The aim was to identify the biaxial strain in the (001) plane at which Rb2Se (antifluorite) has a band gap of 3.33 eV, within 0.01 eV. To this end, G0W0@PBE calculations were carried out with VASP. The atomic positions and cell parameters had been optimized with r2SCAN before these calculations were performed. Runs can be performed only at the settings -1.2, 0, +1.2 and +2.4 %, and no intermediate values are accessible.

The search was started at 0 %, where 3.31 eV was found. The first result is below the target, so a second point at +1.2 % was calculated to find the direction of change. A value of 3.26 eV was obtained.

The direction of the last step was incorrect, and the next run was therefore performed at −1.2 %. A value of 3.33 eV was found. The target of 3.33 eV is thus met within the tolerance, and the search was concluded after three runs.

For reference, the runs discussed above are tabulated below in the order in which they were made.

\begin{tabular}{lr}
\hline
strain (\%) & band gap (eV) \\
\hline
0 & 3.31 \\
1.2 & 3.26 \\
-1.2 & 3.33 \\
\hline
\end{tabular}